We look for the pressure at which the maximum zone-centre phonon frequency without LO shift of Al2O3 (R-3c) reaches 733 cm⁻¹ within 1 cm⁻¹, and answer this with PET-OMAD-S calculations in UPET 0.3.1. Calculations are possible at 0, 1.5, 3, 4.5 and 6 GPa and at no intermediate or further settings.

A first calculation at 4.5 GPa gives 748 cm⁻¹.

This lies above the target, and a single run does not show which way to go, so we make a second run at 1.5 GPa, which gives 733 cm⁻¹.

The value falls within the tolerance, and the search concludes here.